This page tracks a search among 12 point defects in crystals that contain bromine. The goal is a maximum gap near the Fermi level of 1.0 eV, give or take 0.1 eV. Candidates are calculated one by one with rev-vdW-DF2 in VASP 6.6.1.

Earlier calculations cover the distance to the site's neighbours of each candidate. The values are collected in this table.

```
candidate,crystal structure,defect,mean distance to neighbours (Å)
TiBr3,R-3,12.5% Mn,2.6322
BrF3,Cmc2_1,12.5% Te,1.8923
AuBr,P4_2/ncm,12.5% Pt,2.4361
GePbPBr,Pmn2_1,12.5% Al,2.3969
H6C6Br3N,P2_1/m,"S-doped, cell of 32 atoms",1.7066
Ga2AsBr,R3m,"25% S, −0.5% biaxial strain in the (0001) plane",2.4337
BiBr3,C2/m,"Si-doped, cell of 32 atoms",2.5955
NbBr4,C2/m,4.17% Te,2.7050
Bi2BrClO2,P4mm,"Hf-doped, cell of 24 atoms",2.0892
BeBr2,Ibam,12.5% Se,2.2022
BiSBr,Pnma,"Se-doped, cell of 24 atoms",2.9431
InBr,Cmcm,"S-doped, cell of 24 atoms",2.8560
```

For point defects in crystals that contain bromine, earlier results link distance to the site's neighbours and maximum gap near the Fermi level. As the distance to the site's neighbours rises, the maximum gap near the Fermi level usually falls. The choice follows that link.

For S-doped InBr, the first candidate, we get 0.6 eV. The value falls short. NbBr4 with 4.17% Te has a smaller distance to the site's neighbours, namely 2.7050 Å. We calculate it and get 0.7 eV. A linear estimate from the last two points suggests a distance to the site's neighbours near 2.2520 Å. The closest remaining crystal is BeBr2 with 12.5% Se, at 2.2022 Å. The result is 3.7 eV. Drawing a straight line through the last two results gives a distance to the site's neighbours of about 2.6547 Å. We pick TiBr3 with 12.5% Mn, whose distance to the site's neighbours of 2.6322 Å is closest. It gives 0.9 eV. The result is close enough to the target. So this crystal is the one we wanted.